### Control of elastic constant C33 in Ta2C (CdI2 type) by pressure

This memo describes a search for the pressure at which Ta2C (CdI2 type) has an elastic constant C33 of 545 GPa, with a tolerance of 3 GPa. The calculations use PBEsol in VASP. Calculations are available only at the following settings: 0, 3, 6 and 9 GPa.

An initial run is made at 0 GPa and gives 524 GPa. With the first run at the limit of the range giving too low a value, the remaining settings all lie on one side of it. Of these, 3 GPa is taken next. The result is 546 GPa. This satisfies the tolerance, and the search is concluded.